I want to find the thickness of a film with (110) faces at which the mean nearest-neighbour distance of CdO (zinc blende) reaches 2.1735 Å, within 0.0020 Å, using optB88-vdW calculations in CP2K. I can only run the calculations at 5.5, 7.3, 9.1 and 10.9 Å.

Run 1 at 7.3 Å: 2.1583 Å. Too low. With a single point I cannot tell the direction, so I tried 5.5 Å as well and got 2.1398 Å. Further from the target than before. On the other side, 10.9 Å gives 2.1794 Å. The target lies between the results at 7.3 Å and 10.9 Å, so I tried 9.1 Å, which lies between them. It gives 2.1728 Å. That matches 2.1735 Å within tolerance. Done.